A search was made among 16 crystals of 5 elements for a band gap of 3.86 eV, within 0.20 eV, with each candidate calculated in turn using B3LYP in VASP. Structural relaxation had been carried out separately, with PBEsol, prior to these calculations. For all candidates, the mean atomic mass was available beforehand. The values are listed below.

```
candidate,structure,mean atomic mass (u)
BaSrSnPbO6,F-43m,65
Al4In4SbAs3P4,Cm,65
YScTaNbO8,P2,45
Zn2Hg2Te2SeS,P3m1,112
KSrCO3F,P-6m2,29
Ba2SrCaTi4O12,I4/mmm,39
Zr2HfTiPb4O12,Amm2,71
CsRbScTlCl6,F-43m,68
KSrGeO3F,P-6m2,38
Sc6Al3Ga2BN12,P31m,28
SrHfTiPbO6,Pmm2,62
CsLuScAsC,P4mm,88
Mg6ScAl2GaO12,Pm,23
CsLuScAsC,Pmm2,88
ScAlGaBiO6,R3,45
Al5In3Sb2As2P4,Cm,62
```

Earlier results for crystals of 5 elements showed that those with a higher mean atomic mass mostly had a smaller band gap, and this guided the choice of candidates. For YScTaNbO8, the first candidate, the calculated band gap was 5.55 eV. To lower the result, a candidate with a higher mean atomic mass was selected, namely Zr2HfTiPb4O12 (71 u). It gave 3.82 eV. The crystal was therefore the one sought, and the search concluded.